## Finding a crystal with a given band gap among crystals that contain magnesium

Target: a band gap of 3.14 eV, within 0.10 eV, from a pool of 14 crystals that contain magnesium. Each run covers one candidate, using optB88-vdW in SIESTA.

Earlier calculations give the mean nearest-neighbour distance of each candidate, listed below.

```
candidate             mean nearest-neighbour distance (Å)
Mg3CdTe4 (P-43m)                                     2.82
MgCuPdSn (F-43m)                                     2.80
CaMgSn2 (P4/mmm)                                     3.29
Mg2H2O3 (P-3m1)                                      1.46
Mg3ZnS4 (P-43m)                                      2.43
Mg3ZnO4 (Cmmm)                                       2.12
Mg4SiSn (P4/mmm)                                     2.83
Mg2Sn (antifluorite)                                 2.95
Mg2RuH6 (Fm-3m)                                      1.84
Mg2Ge (antifluorite)                                 2.78
MgZnO2 (R-3m)                                        2.13
Mg2CdO3 (Immm)                                       2.14
LiMgBi (P4/nmm)                                      2.93
RbMg2AsS (I-4m2)                                     2.62
```

For crystals that contain magnesium, earlier results mostly pair a larger mean nearest-neighbour distance with a smaller band gap. Candidates are picked with this in mind.

Starting from MgZnO2, the calculated band gap is 2.57 eV.

Below target, so we choose a smaller mean nearest-neighbour distance. Mg2RuH6 (1.84 Å) gives 3.11 eV.

With this result, the crystal that was looked for is found after two runs.